### Selection of a crystal by electron affinity from single layers

To identify which of 9 single layers reaches an electron affinity of 4.1 eV, within 0.1 eV, the candidates are calculated in turn with r2SCAN in VASP. Structures relaxed previously with PBEsol were used for these calculations.

Earlier calculations give the following values of the band gap for the candidates.

| candidate | band gap (eV) |
|---|---|
| SnBr2 | 2.5 |
| Ge2IBr3 | 2.4 |
| GaIn2Se3 | 2.2 |
| Bi4Sb2Te3S6 | 0.9 |
| AlClO | 6.8 |
| HfSe2 | 1.2 |
| Na2ReI6 | 1.6 |
| PtSnSe4 | 1.1 |
| TlI | 3.0 |

Earlier results for single layers indicate that a larger band gap mostly comes with a smaller electron affinity, and the candidates are chosen with this in mind. Bi4Sb2Te3S6 is calculated first and yields 4.8 eV. The result exceeds the target, and a candidate with a larger band gap is therefore chosen, namely Na2ReI6 (1.6 eV). It yields 4.9 eV. Contrary to the rule of thumb, Na2ReI6 gives a value further from the target, which shows that the band gap is not the only factor. The search goes on. Since the target has been exceeded, SnBr2 is chosen for its larger band gap of 2.5 eV, and it gives 4.1 eV. This crystal is therefore the one sought, and the search is ended.